### Finding the biaxial strain in the (010) plane that gives TiW (Cmmm) a target Fermi velocity

Runs with PBE in VASP are used to find the biaxial strain in the (010) plane at which the Fermi velocity of TiW (Cmmm) equals 4.005 ×10⁵ m/s within 0.010 ×10⁵ m/s. Calculations are available only at the following settings: -0.8, 0, +0.8 and +1.6 %.

Starting at 0 %, the run gives 3.972 ×10⁵ m/s. This is too low, and one run does not show which way to go. A second run at +0.8 % gives 3.900 ×10⁵ m/s. Reversing direction, the run at −0.8 % gives 4.041 ×10⁵ m/s. The search ends without a match. Settings −0.8 % and 0 % are neighbours, and their results enclose the target of 4.005 ×10⁵ m/s, yet both miss the tolerance. Closest is 0 % at 3.972 ×10⁵ m/s. Linear interpolation places the target near −0.38 %.